Target: a transverse speed of sound of 6.5 km/s, within 0.1 km/s, among 13 crystals of space group Immm. Each candidate is calculated separately with HSE06 in the unnamed code.

The mean atomic mass is already known for each candidate:

| candidate | mean atomic mass (u) |
|---|---|
| VPt2 | 147 |
| Y2TaAs3O | 86 |
| Ti2VC3 | 30 |
| Mg3Te2Se | 68 |
| Hf3TiO8 | 59 |
| Nb2NiSi2 | 60 |
| Ni2Mo | 71 |
| Nb2CoSi2 | 60 |
| NbMo3 | 95 |
| Sr2MnO3 | 46 |
| VNi2 | 56 |
| Nb2CuSi2 | 61 |
| HfVSn2O8 | 50 |

Earlier results for crystals of space group Immm show that those with a higher mean atomic mass mostly have a lower transverse speed of sound. That guides which candidate to try.

1. I started with Mg3Te2Se, which gives a transverse speed of sound of 2.8 km/s.
2. Too low. Going to a lower mean atomic mass, I picked Ti2VC3 (30 u), which gives 6.5 km/s.

That is the one. Finished after two runs.